Screening crystals that contain arsenic for a target transverse speed of sound

Using MACE 0.3.16 with MACE-MPA-0, candidates from 13 crystals that contain arsenic are calculated one by one until one has a transverse speed of sound of 2.600 km/s within 0.080 km/s. The mean nearest-neighbour distance of each candidate is known from earlier calculations, as listed below.

```
candidate              mean nearest-neighbour distance (Å)
CuAgAsS3 (Cc)                                        2.319
BaInAuAs2 (P3m1)                                     2.817
In4AsP3 (P-43m)                                      2.602
LiCrAsI (P3m1)                                       2.696
ZnSiSbAs (I2_12_12_1)                                2.494
PtGeAs (half-Heusler)                                2.646
Al8AsP7 (R3)                                         2.345
CaCdAsI (Pmm2)                                       2.770
Al5SbAs5P (Cm)                                       2.459
Ga6As4PN (Pm)                                        2.297
NbAsO4 (Cmmm)                                        2.042
GaIn3As4 (Pm-3m)                                     2.821
Al2In2Sb3As (Cmm2)                                   2.637
```

Guiding the choice is a trend from earlier results for crystals that contain arsenic: those with a larger mean nearest-neighbour distance mostly have a lower transverse speed of sound.

With In4AsP3 as the starting point, the result is 2.353 km/s. That is too low, so a crystal with a smaller mean nearest-neighbour distance is next: ZnSiSbAs, whose mean nearest-neighbour distance is 2.494 Å. It gives 2.251 km/s. This time the rule fails: ZnSiSbAs moves away from the target, so more than mean nearest-neighbour distance is at play. The search proceeds. Since the result falls short of the target, CuAgAsS3 follows, with a smaller mean nearest-neighbour distance of 2.319 Å, and yields 1.826 km/s. Against expectation, CuAgAsS3 lands further from the target. Clearly mean nearest-neighbour distance alone does not decide, and the search continues. Since the result falls short of the target, NbAsO4 follows, with a smaller mean nearest-neighbour distance of 2.042 Å, and yields 3.543 km/s. Too high. Turning to a larger mean nearest-neighbour distance, the next candidate is Ga6As4PN (2.297 Å), which gives 2.593 km/s. This crystal is the one sought, matching 2.600 km/s. The search ends after five runs.